For Sr2AsH (P4/mmm), the mean nearest-neighbour distance is to be brought to 2.5640 Å, within 0.0060 Å, by choice of share of Sr replaced by Ca. Each run is a calculation with PBE in CP2K. Only the following settings are available for calculation: 0, 25, 50, 75 and 100 %.

Starting at 50 % gives 2.6456 Å. Too high. To find the direction, a second run follows at 100 %, with the result 2.5659 Å. This meets the target: at 100 %, the value is 2.5659 Å. The search took two runs.